## Finding the right pressure for the density of TiWO4 (Cmmm)

We looked for the pressure that brings the density of TiWO4 (Cmmm) to 7.696 g/cm³, with a tolerance of 0.010 g/cm³, using PBEsol in the unnamed plane-wave code. Only the settings 0, 2, 4, 6 and 8 GPa were possible for the runs.

At 0 GPa, the result is 7.638 g/cm³. Since pressure raises the density and our value was too low, it made sense to try 2 GPa next. That run gave 7.696 g/cm³. That lies within the tolerance of the target, so no more runs are needed.